Finding the thickness of a film with (001) faces at which TiSi2 (Cmcm) reaches a wanted surface energy

At which thickness of a film with (001) faces does the surface energy of TiSi2 (Cmcm) reach 2.018 J/m², within 0.006 J/m²? We answer this with PBEsol calculations in SIESTA 5.4.2. Runs can be performed at 3.6, 5.4, 7.2 and 8.9 Å, but not at any intermediate setting.

We start at 8.9 Å, which gives 1.912 J/m². The first run used an end setting of the range and gave a value that is too low, so only settings on one side remain. We therefore continue with 7.2 Å, which gives 1.946 J/m². The last step went the right way but not far enough, so we go on to 3.6 Å, which gives 2.035 J/m². The results at 3.6 Å and 7.2 Å bracket the target. At 5.4 Å, between the two, we obtain 2.015 J/m². This meets the target: at 5.4 Å, the result is 2.015 J/m², after four runs.